The question is at which shear strain between [100] and [001] the mean nearest-neighbour distance of Pt3Ir (P4/mmm) reaches 2.7444 Å, within 0.0009 Å. This is answered by calculations with PBE in VASP 6.6.1. Apart from 0, +1.2, +2.4 and +3.6 %, no settings are accessible to the runs.

Starting at 0 %, the result is 2.7553 Å.

+2.4 % was taken next, giving 2.7443 Å. This follows because the first run, made at an extreme setting, was too high, so only settings on one side were left.

That lies within the tolerance, and no further runs were needed.

An interpolation between the calculated points places exactly 2.7444 Å at roughly +2.38 %.